For SrH2 (fluorite), the thickness of a film with (111) faces is varied until the ionisation energy comes to 3.803 eV, within 0.020 eV. The calculations use PBEsol in SIESTA. All calculations start from structures previously relaxed with PBE. Calculations are limited to 6.8, 10.2, 13.5 and 16.9 Å.

At 16.9 Å, the result is 3.720 eV.

The value from the first run, taken at a range limit, is under the target. The search continues on the one open side with 13.5 Å, which gives 3.794 eV. This is within the tolerance, and the search ends after two runs.